Finding a wanted effective electron mass among crystals that contain tin

Aim: among 12 crystals that contain tin, find one with an effective electron mass of 0.12 mₑ, within 0.02 mₑ. Candidates are calculated one by one with PBEsol in the unnamed code.

Earlier calculations already provide the minimum direct gaps of the candidates, shown here:

```
candidate           minimum direct gap (eV)
Si2GeSn3N8 (Cm)                        1.13
Cd2SiSnP4 (I-4)                        1.15
Sr2ZrSnO6 (Pmm2)                       3.77
Hf3SnO8 (Cmmm)                         2.05
Ca2ZrSnO6 (Pmm2)                       3.22
SnSiO4 (F-43m)                         2.97
SrSnO3 (Pnma)                          2.10
ZrSnPb2O6 (Pmm2)                       2.71
Si3Ge2SnN8 (Cc)                        2.76
Li2SnF6 (P321)                         5.43
Ba2ZrSnO6 (P4/mmm)                     3.60
SnO2 (rutile)                          0.92
```

The choice is guided by earlier results for crystals that contain tin: a larger minimum direct gap has mostly come with a larger effective electron mass.

1. Ca2ZrSnO6 comes first. Its effective electron mass is 0.40 mₑ.
2. To come down, the next choice is Cd2SiSnP4, whose minimum direct gap of 1.15 eV is smaller. It gives 0.11 mₑ.

This crystal fits the target, so the search stops here.